Identification of a crystal with a specified formation energy among crystals of four elements

From a set of 15 crystals of four elements, a crystal with a formation energy of -2.7556 eV/atom, within 0.1000 eV/atom, is to be found by successive SevenNet-l3i5 calculations with SevenNet. For each candidate, the mean nearest-neighbour distance obtained in earlier calculations is summarised in the table below.

| candidate | mean nearest-neighbour distance (Å) |
|---|---|
| ScNbFe2Mo2 (Imm2) | 2.639 |
| NaBiBr2F2 (P4mm) | 2.640 |
| ScTaGe2O6 (P4/mmm) | 2.107 |
| ZrHfAlN3 (P3m1) | 2.155 |
| TiCoNiSi6 (Imm2) | 2.366 |
| TiTaNbC3 (P-3m1) | 2.213 |
| Al3GaSb2P2 (R3m) | 2.482 |
| Na8NbGaO8 (C2/m) | 2.090 |
| HfTi2GeO8 (Pm) | 1.854 |
| LuScAl2O6 (P3m1) | 1.911 |
| Cd6TeSe2S3 (P3m1) | 2.622 |
| Mn3Fe2RuAs3 (Amm2) | 2.423 |
| Zn2Hg2Te3S (Pmm2) | 2.610 |
| CaSc2HfO6 (R3) | 2.088 |
| In2NiPdSn4 (P-3m1) | 2.716 |

For crystals of four elements, it is known from earlier results that the formation energy is mostly higher where the mean nearest-neighbour distance is larger. This relation is applied when candidates are chosen. A value of -0.3802 eV/atom is obtained for TiCoNiSi6, the first candidate. A smaller mean nearest-neighbour distance is sought next because the value is too high, and HfTi2GeO8, with a mean nearest-neighbour distance of 1.854 Å, gives -2.7438 eV/atom. With this value, the target of -2.7556 eV/atom is reached, and this crystal was taken as the answer after two runs.